Calculations with PBE in VASP are used to find the share of Ni replaced by Pt at which the lattice parameter a of Ni (fcc) comes to 3.643 Å, within 0.020 Å. The available runs cover 0, 25, 75 and 100 % and nothing in between.

Starting from 0 %, the calculation gives 3.517 Å. The search began at one boundary of the settings, where the value proved too low. Moving to the only side left, it tries 25 % and finds 3.655 Å. This result falls inside the tolerance, and the search stops here. An interpolation between the runs places exactly 3.643 Å near 22.8 %.